This exercise looks for a longitudinal speed of sound of 6.127 km/s, within 0.100 km/s, among 11 crystals that contain nitrogen. Candidates are run one after the other with PW91 in SIESTA.

For guidance we use the mean atomic mass, which is known for all candidates:

| candidate | structure | mean atomic mass (u) |
|---|---|---|
| TiWCN | R3m | 64.43 |
| WN | WC type | 98.92 |
| ScInN2 | R-3m | 46.95 |
| LaN | rock salt | 76.46 |
| MgSnN2 | R3m | 42.76 |
| Sc2AlN3 | P-3m1 | 26.49 |
| Al3As2N | I-4m2 | 40.80 |
| Al3P2N | I-4m2 | 26.15 |
| ScV2BrN2 | P-6m2 | 42.46 |
| Y2InN3 | P-3m1 | 55.78 |
| InN | zinc blende | 64.41 |

The search is guided by earlier results for crystals that contain nitrogen: where the mean atomic mass is higher, the longitudinal speed of sound is mostly lower.

1. The first candidate is InN. Its longitudinal speed of sound comes out as 5.169 km/s.
2. The value is too low. MgSnN2, with a lower mean atomic mass of 42.76 u, comes next and gives 6.082 km/s.

This is the crystal the search was looking for.